# How the share of As replaced by Sb controls the density of Al4AsP3 (R3m)

In this exercise we ask at which share of As replaced by Sb the density of Al4AsP3 (R3m) reaches 2.72 g/cm³, within 0.01 g/cm³. We answer the question with r2SCAN calculations in VASP. The calculations in this exercise can only be run at the following settings: 0, 33.3, 66.7 and 100 %.

The first calculation, at 66.7 %, yields 2.89 g/cm³. This is too high, and from a single run we cannot tell which way to go, so we make a second run at 33.3 %. It gives 2.81 g/cm³. The last step went in the right direction but not far enough, so we go on to 0 %, which gives 2.72 g/cm³. This meets the target of 2.72 g/cm³ within the tolerance, and the search is complete.

The runs discussed so far are summarised below, in the sequence in which they were performed.

```
share replaced (%)  density (g/cm³)
66.7                           2.89
33.3                           2.81
0                              2.72
```